This section searches 11 crystals that contain phosphorus for one with a Debye temperature of 285.22 K, to within 10.00 K. Candidates are calculated one at a time with PET-OMat-S in UPET.

The volume per atom of each candidate, known from earlier calculations, is listed in the table below.

| candidate | volume per atom (Å³) |
|---|---|
| Ta3VP4 (Pmm2) | 15.339 |
| Al4SbAs2P (Pmm2) | 24.363 |
| AlB3P4 (Amm2) | 14.014 |
| In4BiSb2P (Pmm2) | 34.663 |
| MgSnAsP (I2_12_12_1) | 27.022 |
| Ti3Mn3InP (Amm2) | 14.112 |
| NaLi2LaP2 (P-3m1) | 19.220 |
| Co2GeP (P-6m2) | 12.829 |
| Ta3Nb3As5P (Cm) | 17.463 |
| In5Sb2As2P (R3m) | 31.713 |
| Al2In3As4P (Cm) | 26.324 |

Among crystals that contain phosphorus, earlier results show that those with a larger volume per atom mostly have a lower Debye temperature. This trend guided the choice of candidates. The search begins with NaLi2LaP2, for which the calculation gives 423.91 K. The value exceeds the target, and the search therefore moves to a larger volume per atom. For MgSnAsP, with a volume per atom of 27.022 Å³, the result is 285.10 K. This value meets the target within the tolerance, so this crystal is the one being looked for.